Tuning the minimum optical phonon frequency of TaV2 (cubic Laves) by biaxial strain in the (001) plane

For TaV2 (cubic Laves), the biaxial strain in the (001) plane is sought at which the minimum optical phonon frequency equals 147.27 cm⁻¹ to within 0.70 cm⁻¹. The runs are done with PBE in the unnamed plane-wave code. The available settings are limited to 0, +1.2, +2.4 and +3.6 %.

Starting at +2.4 % gives a value of 141.47 cm⁻¹. Too low, but the direction is not yet known, so the next run is at +3.6 %. It gives 137.23 cm⁻¹. A straight line through the last two runs reaches the target at about +0.8 %. The nearest available setting, +1.2 %, gives 145.36 cm⁻¹. The direction was correct, the step too short. A run at 0 % gives 149.04 cm⁻¹. The target of 147.27 cm⁻¹ falls between the results of the neighbouring settings 0 % and +1.2 %. No setting lies between them, and neither result is within the tolerance. 0 % gives the closest value, 149.04 cm⁻¹. Linear interpolation estimates the crossing at about +0.6 %.

The following table gives every run described above, in order of execution.

```
strain (%)	min. optical phonon at Γ (cm⁻¹)
2.4	141.47
3.6	137.23
1.2	145.36
0	149.04
```